The pressure at which Co2Ni2Pd (R-3m) reaches a target density

We determine the pressure at which Co2Ni2Pd (R-3m) has a density of 10.13 g/cm³. The tolerance is 0.04 g/cm³. Calculations use r2SCAN as implemented in VASP. Calculations are available only at 0, 5, 10 and 20 GPa.

We begin with 0 GPa, which gives 9.71 g/cm³.

The result to date is too low. The next step follows from the fact that pressure raises the density. Setting 5 GPa gives 9.94 g/cm³.

We draw a straight line through the last two results. It reaches the target at about 9.1 GPa. At 10 GPa, the nearest option, we obtain 10.15 g/cm³.

The target, 10.13 g/cm³, is thus met within the tolerance. In total the search took three runs.